Which share of Sc replaced by Ti gives ScRu (CsCl type) the desired shear modulus

The goal is a shear modulus of 65.86 GPa for ScRu (CsCl type), within 3.00 GPa. We vary the share of Sc replaced by Ti and calculate with PET-OMAD-S in UPET. Calculations are available only at 0, 25, 50, 75 and 100 %.

A first run at 0 % yields 48.81 GPa. The search began at an end of the available settings. That result falls short of the target. The next candidate is 25 %, on the only side left. It yields 58.30 GPa.

The last two runs suggest, by a straight line, about 45 %. The closest setting we can use is 50 %. It yields 72.16 GPa. Between the neighbouring settings 25 % and 50 %, the result passes through the target of 65.86 GPa. Neither setting is within the tolerance. The nearest result is 72.16 GPa at 50 %. By linear interpolation, the target would be reached at about 39 %.